Which pressure brings the mean nearest-neighbour distance of MnFe6Pt (Cmmm) to 2.4621 Å, within 0.0010 Å, can be answered with PBE calculations in VASP, and that is what was done here. The calculations can only be done at 0, 1.5, 3 and 4.5 GPa, not at values in between.

A first calculation at 0 GPa comes out at 2.4772 Å. Because pressure usually brings the atoms closer together, a result that is too high points toward 1.5 GPa. Running that setting gives 2.4694 Å. A linear estimate from the last two results points to roughly 2.9 GPa. Running at 3 GPa, the nearest setting to that, gives 2.4618 Å. That meets the target within the tolerance, so we can stop here.